Searching films that contain indium for a chosen electron affinity

Here we have 8 films that contain indium. We want one whose electron affinity is 4.979 eV, give or take 0.080 eV. The runs use optB88-vdW in CP2K 2026.2, one candidate at a time. The atomic positions and cells had been relaxed with r2SCAN before these runs.

Below is the band gap of each candidate, as found in earlier calculations.

```
candidate        crystal structure    film  band gap (eV)
InBP2(11-20)                   R3m   3.6 Å            1.2
YScInN3(010)                  Imm2   7.0 Å            1.2
GaIn4Sb5(100)                I-4m2   9.3 Å            0.5
Sc5InN6(100)                  C2/m   9.6 Å            0.7
GaIn5N6(10-10)                P31m  15.6 Å            0.3
GaInAs2(11-20)                 R3m   4.2 Å            1.5
Ga4InP5(010)                    Cm   5.8 Å            0.6
Al3In2P5(11-20)                R3m   6.0 Å            0.7
```

The band gap helps us here. In earlier results for films that contain indium, crystals with a larger band gap mostly had a smaller electron affinity.

First we calculate GaIn5N6(10-10). Its electron affinity is 5.223 eV. The value is above the target. Next comes Ga4InP5(010), whose band gap is larger at 0.6 eV. The result is 5.035 eV. The result is close enough to 4.979 eV, and the search stops here.